Finding the strain along [0001] under uniaxial stress that gives Ga2O3 (R-3c) a target effective hole mass

This search aims to find the strain along [0001] under uniaxial stress at which Ga2O3 (R-3c) attains an effective hole mass of 1.47 mₑ, to within 0.01 mₑ, using PBEsol calculations in VASP. Only the settings -2, -1, 0, +1 and +2 % were available for the calculations, and any answer must be drawn from them.

A first calculation at 0 % gives 1.36 mₑ. Since the value is too low and one point gives no direction, we try −1 % next, which yields 1.41 mₑ. From the last two runs, a linear estimate puts the target at roughly −2.2 %. At −2 %, the closest setting available, the result is 1.47 mₑ. That is close enough to the target of 1.47 mₑ, and the search is complete after three runs.